### Finding a crystal with a given band gap among crystals of three elements

The task is to find, among 11 crystals of three elements, a crystal whose band gap is 5.081 eV within 0.200 eV. We use PBE0@PBE in GPAW and calculate one candidate after the other. Before these calculations, all structures were relaxed with PBE.

Each candidate comes with a known mean atomic mass, shown in this table.

| candidate | structure | mean atomic mass (u) |
|---|---|---|
| SrMg2Bi2 | P-3m1 | 110.84 |
| LuAlSe3 | C2/m | 87.77 |
| LiBiO2 | R-3m | 61.98 |
| Sr3PbF8 | Pm-3m | 51.84 |
| KSbO3 | R-3 | 41.77 |
| AlGa2As3 | I-4m2 | 65.20 |
| NaNbO3 | R3m | 32.78 |
| Y3GaO6 | R3 | 43.24 |
| RbClO4 | F-43m | 30.82 |
| InAlN2 | I-42d | 42.45 |
| NaMgAs | P4/nmm | 40.74 |

For crystals of three elements, a higher mean atomic mass mostly goes with a smaller band gap, according to earlier results. This helps us decide which candidate to try.

Our first run is for LiBiO2, which gives 2.818 eV.

That is too low, so the next candidate should have a lower mean atomic mass: NaNbO3, with 32.78 u. It gives 4.943 eV.

This lies within the tolerance of the target, so we have found our crystal.